Exercise: which of 11 crystals that contain platinum has a maximum zone-centre phonon frequency without LO shift of 195.00 cm⁻¹, within 7.00 cm⁻¹? The maximum zone-centre phonon frequency without LO shift is calculated one candidate at a time with RPBE in SIESTA 5.4.2. From earlier calculations, the candidates have the following mean nearest-neighbour distance:

```
candidate,structure,mean nearest-neighbour distance (Å)
PdPtBr8,Imm2,2.5063
Al4NiPt,I422,2.5799
NiPtRu2,P4/mmm,2.6698
Al2Pt,antifluorite,2.5979
PdPtCl8,Imm2,2.3433
Ga2Pt,antifluorite,2.6331
Pt3W,I4/mmm,2.7813
PtOsO4,Cmmm,1.9717
PdPt3,Cu3Au type,2.8148
CoPt,CsCl type,2.6394
Al4CoPt,I422,2.5702
```

For crystals that contain platinum, earlier results indicate that the maximum zone-centre phonon frequency without LO shift is mostly lower where the mean nearest-neighbour distance is larger. The choice of candidates follows this trend.

The first candidate is Al4CoPt. Its maximum zone-centre phonon frequency without LO shift comes out as 350.87 cm⁻¹.

This result is too high. A crystal with a larger mean nearest-neighbour distance is tried next. That is PdPt3, with a mean nearest-neighbour distance of 2.8148 Å. It gives 198.49 cm⁻¹.

This is the required crystal. The search took two runs.